Searching selenium-doped crystals for a wanted substitution energy

Which of these 11 selenium-doped crystals has a substitution energy of 3.4 eV, within 0.2 eV? I calculated the substitution energy one candidate at a time with PBEsol in VASP 6.6.1.

From earlier calculations, the change in volume per atom of each candidate is already known:

```
candidate    crystal structure                                                             defect  change in volume (%)
Ni3Sn2S2                  R-3m                                         Se-doped, cell of 28 atoms                  0.76
Si5GeN8                     Pm                                         Se-doped, cell of 28 atoms                  5.06
AlH6ClO4                  C2/c                                         Se-doped, cell of 48 atoms                  1.21
Cd2Hg4Te3S3               P3m1                                         Se-doped, cell of 36 atoms                  0.73
AlB3Sb2P2                 Cmm2                                         Se-doped, cell of 32 atoms                  2.10
PbF2                      R-3m  Se-doped, −3% biaxial strain in the (111) plane, cell of 24 atoms                  9.09
RbKIBr                  P4/mmm                                         Se-doped, cell of 32 atoms                 −1.07
KPt2S3                    R-3m                                         Se-doped, cell of 24 atoms                  0.83
PtBiTe                   P2_13                                         Se-doped, cell of 24 atoms                 −1.10
K2NaCl3                  P-3m1                                         Se-doped, cell of 24 atoms                  1.64
AlP                   wurtzite                                         Se-doped, cell of 36 atoms                  0.54
```

Past results on selenium-doped crystals point one way. A larger change in volume per atom usually comes with a higher substitution energy, and that helps decide what to try. I started with Se-doped Si5GeN8, which gives a substitution energy of 6.0 eV. Too high. Going to a smaller change in volume per atom, I picked Se-doped K2NaCl3 (1.64 %), which gives 3.5 eV. That is the one. Finished after two runs.